The task is to find which of 10 crystals of space group P2_1/c has a band gap of 0.6 eV, within 0.1 eV. Single-candidate runs with PBEsol in CP2K are used. Structures: relaxed with r2SCAN prior to the calculations reported here. The mean atomic mass of each candidate is already known:

| candidate | mean atomic mass (u) |
|---|---|
| GeSnO4 | 42.6 |
| SrBiO3 | 68.9 |
| AgO | 61.9 |
| ZrO2 | 41.1 |
| SiGeO4 | 27.5 |
| Ca2ZrSnS6 | 48.2 |
| LuScAl2O6 | 37.0 |
| CuP2 | 41.8 |
| VTeO4 | 40.4 |
| TaSeN | 91.3 |

The selection uses a trend seen in earlier results for crystals of space group P2_1/c: a higher mean atomic mass mostly comes with a smaller band gap.

First, LuScAl2O6 is calculated, giving 2.9 eV.

The value is above the target. The next candidate, AgO, has a higher mean atomic mass (61.9 u) and gives 0.0 eV.

Since the result falls short of the target, the search turns to Ca2ZrSnS6, whose mean atomic mass is lower, at 48.2 u. Its result is 0.7 eV.

With a deviation from 0.6 eV inside the tolerance, this crystal is the one sought.